Calculations with PET-OMat-S in UPET 0.3.1 are used to find the pressure at which the density of Zn3Al2Pd3 (Pmm2) comes to 8.20 g/cm³, to within 0.03 g/cm³. Calculations are available only at 0, 3, 6, 9 and 12 GPa.

Initially, a run is made at 0 GPa. It returns 7.99 g/cm³. The value obtained so far is too low. Since pressure raises the density, the next setting is 6 GPa, which gives 8.36 g/cm³. A linear estimate from the last two runs places the target at about 3.4 GPa. The run is made at 3 GPa, the nearest available setting, and gives 8.19 g/cm³. With this result inside the tolerance, the search is complete after three runs.